Adjusting the density of CdSnO2 (P2_1/m) by pressure

At which pressure does CdSnO2 (P2_1/m) have a density of 7.01 g/cm³, within 0.04 g/cm³? Calculations with PET-MAD-S 1.6+D3(BJ) in UPET 0.3.1 provide the answer. It is worth keeping in mind that the runs are limited to a fixed set of settings, namely 0, 2, 4 and 8 GPa.

The search begins at 0 GPa, where the value is 6.54 g/cm³. Our current result is too low. We know from physics that pressure raises the density. This points to 2 GPa as the next setting, and the calculation gives 6.79 g/cm³. A linear estimate based on the last two runs places the target at roughly 3.8 GPa. At 4 GPa, the closest setting we can use, the result is 7.00 g/cm³. With this value inside the tolerance, the search is complete after three runs.